Among 11 crystals of space group P4/mmm, I am looking for one with an effective electron mass of 0.156 mₑ, within 0.020 mₑ. I calculate the effective electron mass one candidate at a time with PBE in Quantum ESPRESSO.

Earlier calculations already provide the band gap of each candidate. I list these values here.

```
candidate  band gap (eV)
CsRbF2             5.128
LaYAl2O6           3.147
Sr2GaAgO4          1.427
BaSc2HfO6          1.635
KYTi2O6            1.636
CsPbICl2           1.656
YAlN2              0.332
CaSn2PbO6          1.217
BaSrO2             2.311
BaCaHf2O6          3.706
Sr2MnHgO4          0.573
```

For crystals of space group P4/mmm, the effective electron mass is mostly larger where the band gap is larger, according to earlier results. This guided my choice.

Starting with BaSc2HfO6, I get 0.608 mₑ for the effective electron mass. Since the result is too high, I moved to YAlN2, whose band gap is smaller at 0.332 eV. The result is 0.071 mₑ. Drawing a straight line through the two latest results suggests a band gap of roughly 0.538 eV. The closest remaining crystal is Sr2MnHgO4, at 0.573 eV, which yields 0.430 mₑ. At this stage I have no further candidate to try. According to my results and the rule behind the search, the band gap of the wanted crystal should be between 0.332 eV and 0.573 eV, and none of the untried crystals lies there. The closest I reached was 0.071 mₑ, for YAlN2.